In this example we have 8 crystals of space group P3 that contain oxygen and want to find one whose maximum zone-centre phonon frequency without LO shift is 1014 cm⁻¹, within 6 cm⁻¹. The maximum zone-centre phonon frequency without LO shift is calculated for one candidate at a time, using SevenNet-0 in SevenNet. Earlier calculations have already provided the volume per atom for every candidate, as shown in the table below.

```
candidate	volume per atom (Å³)
HfSi2SnO8	20.30
TiSi2SnO8	19.55
Na2PIO8	28.42
HfSiGe2O8	20.09
Si3SnO8	18.03
WSiGe2O8	20.94
Na2PBrO8	26.40
SiGe2SnO8	19.07
```

Earlier work on crystals of space group P3 that contain oxygen shows a trend that helps here, since a larger volume per atom tends to come with a lower maximum zone-centre phonon frequency without LO shift. Following this trend, we can pick the next candidate more sensibly.

To get started, we calculate SiGe2SnO8 and obtain 1091 cm⁻¹. To bring the value down toward the target, we pick a crystal with a larger volume per atom, namely WSiGe2O8 with 20.94 Å³. It yields 1018 cm⁻¹. That is close enough to 1014 cm⁻¹, which makes this crystal the one we wanted. We needed two runs to find it.